# Searching crystals that contain tantalum for a given formation energy

Which of 12 crystals that contain tantalum has a formation energy of −1.3596 eV/atom, within 0.0600 eV/atom? The formation energy is calculated with r2SCAN in the unnamed code, one candidate at a time. Known values of the volume per atom, from earlier calculations:

| candidate | structure | volume per atom (Å³) |
|---|---|---|
| TaWSe8 | P422 | 22.60 |
| TaCd2N3 | C2/m | 12.58 |
| TaSn2 | I4/mcm | 22.29 |
| Ta6AlGeC4 | P-6m2 | 13.15 |
| TaAg4 | I4/m | 17.10 |
| TaNb3P3N | Pm | 14.68 |
| Li2TaSbO6 | R-3 | 10.46 |
| Ta2NbN3 | R32 | 10.80 |
| Ta4Cu3 | P6/mmm | 15.14 |
| TiTaRe2 | P4mm | 15.67 |
| TaGe | Cmcm | 16.72 |
| TiTa2Al9 | Fmmm | 15.65 |

The choice is guided by earlier results for crystals that contain tantalum: where the volume per atom is larger, the formation energy is mostly higher as well.

1. For TaGe, the first candidate, the formation energy comes out as −0.0525 eV/atom.
2. The result exceeds the target, so a crystal with a smaller volume per atom follows. Li2TaSbO6, with 10.46 Å³, gives −2.3821 eV/atom.
3. By a straight line through the two latest results, the target lies near a volume per atom of 13.21 Å³. Ta6AlGeC4, at 13.15 Å³, is nearest and gives −0.6325 eV/atom.
4. The last two results, joined by a straight line, reach the target at a volume per atom of about 12.03 Å³. Of those left, TaCd2N3 (12.58 Å³) is closest. It gives −0.2845 eV/atom.
5. Contrary to the guide, TaCd2N3 moves the result away from the target. Other factors besides the volume per atom matter here. The search continues. Since the value is too high, Ta2NbN3 is tried next for its smaller volume per atom of 10.80 Å³. It gives −1.3363 eV/atom.

This is the crystal that was looked for, so the search ends.